Finding the biaxial strain in the (010) plane at which Ba2ScNbO6 (Pmm2) reaches a target band gap

The band gap of Ba2ScNbO6 (Pmm2) depends on the biaxial strain in the (010) plane. Using rev-vdW-DF2 in CP2K 2026.2, we search for the setting that brings it to 1.374 eV, within 0.020 eV. The geometries entering these calculations come from an earlier relaxation with PBEsol. Each run must use one of the following settings: -1.2, 0, +1.2 and +2.4 %.

The first run, at 0 %, gives 1.253 eV. Too low so far. To find out which way the value moves, we try -1.2 % and obtain 1.100 eV. According to a straight line through the last two points, the target lies at roughly +0.9 %. At +1.2 %, the nearest available setting, the value is 1.379 eV. The result falls within the tolerance, and the search stops after three runs.

All of the runs discussed so far are collected in the following table, in the order of execution.

```json
[
  {"strain (%)": 0, "band gap (eV)": 1.253},
  {"strain (%)": -1.2, "band gap (eV)": 1.100},
  {"strain (%)": 1.2, "band gap (eV)": 1.379}
]
```